Among 10 crystals with the zinc-blende structure, I looked for one with a minimum direct gap of 3.481 eV, within 0.200 eV, calculating the minimum direct gap with PBE0 in VASP for one candidate at a time. The calculations used crystal structures that had previously been relaxed with PBEsol.

Below is the mean atomic mass of every candidate, which did not need to be calculated:

```
candidate  mean atomic mass (u)
HgTe                      164.1
MgS                        28.2
GaP                        50.3
AlSb                       74.4
ZnO                        40.7
CuBr                       71.7
AlAs                       51.0
BP                         20.9
InAs                       94.9
ZnS                        48.7
```

To choose the next candidate, I relied on earlier results for crystals with the zinc-blende structure: those with a higher mean atomic mass mostly show a smaller minimum direct gap. The first candidate was HgTe, for which the minimum direct gap came out as 0.622 eV. This value is too low. A lower mean atomic mass was called for, so I chose InAs, at 94.9 u, which gave 1.051 eV. The result being too low, the next candidate was MgS, which has a lower mean atomic mass (28.2 u). It gave 5.244 eV. A linear estimate from the last two results gives a mean atomic mass of about 56.2 u. The closest remaining candidate is AlAs, with 51.0 u, which gave 3.540 eV. That result identifies the crystal I was looking for, and no further candidates were examined.